The question is at which biaxial strain in the (0001) plane the density of GaAlN2 (P3m1) reaches 4.581 g/cm³, within 0.010 g/cm³. I answer it with PBE calculations in Quantum ESPRESSO 7.5. For this check, calculations are possible at -1.5, -0.75, 0, +0.75 and +1.5 % only, and I cannot add intermediate settings.

Starting point: 0 %, with a result of 4.614 g/cm³.
The value so far is too high. Since stretching a crystal usually lowers its density, I moved to +1.5 %, which gave 4.512 g/cm³.
A straight line through the last two runs reaches the target at about +0.49 %. The nearest available setting is +0.75 %, which gives 4.563 g/cm³.
No setting meets the target. The target of 4.581 g/cm³ lies between the results for 0 % and +0.75 %, which are neighbours, but neither is within tolerance. The closest is +0.75 % with 4.563 g/cm³. A straight line between the two results reaches 4.581 g/cm³ at about +0.49 %.

The complete run log, in order of execution, is as follows.

| strain (%) | density (g/cm³) |
|---|---|
| 0 | 4.614 |
| 1.5 | 4.512 |
| 0.75 | 4.563 |